Target: a band gap of 4.250 eV ± 0.010 eV for CsCN (Amm2), by adjusting the thickness of a film with (010) faces. Calculations: PBEsol, the unnamed code. Runs are only possible at the settings 8.6, 11.5, 14.4 and 17.2 Å.

A first run at 14.4 Å yields 4.169 eV. Too low, but one run alone gives no direction. A second run at 8.6 Å gives 4.306 eV.

Between 8.6 Å and 14.4 Å lies the target, so we run at 11.5 Å, which gives 4.254 eV. That meets the target of 4.250 eV: at 11.5 Å, the result is 4.254 eV, after three runs.